# Finding the biaxial strain in the (001) plane that gives ZrHf3O8 (Amm2) a target minimum direct gap

Runs with PBEsol in the unnamed plane-wave code are used to find the biaxial strain in the (001) plane at which the minimum direct gap of ZrHf3O8 (Amm2) equals 4.256 eV within 0.030 eV. Calculations are available only at the following settings: 0, +1, +2 and +3 %.

Starting at 0 %, the run gives 4.448 eV.

Starting at an extreme setting gave a value above the target. The remaining candidates therefore all lie on one side, and +2 % is tried next. The result is 4.037 eV.

The last two runs, joined by a straight line, point to about +0.9 %. The run at +1 %, the nearest setting, gives 4.256 eV.

Here the result meets the tolerance, and the search ends.